## Finding the strain along [0001] under uniaxial stress that gives Mg6ZnS7 (R-3m) the mean nearest-neighbour distance we want

We want to find the strain along [0001] under uniaxial stress at which Mg6ZnS7 (R-3m) has a mean nearest-neighbour distance of 2.5821 Å, give or take 0.0009 Å. To get there, we run PBEsol in SIESTA 5.4.2. The runs are limited to -2, -1, 0, +1 and +2 %, with nothing in between.

We start at −2 % and get 2.5783 Å. So far the result is too low. The physics helps here: stretching a crystal usually moves its atoms apart. Following that, we pick −1 %, which comes out at 2.5821 Å. So we're within the tolerance, and that ends the search.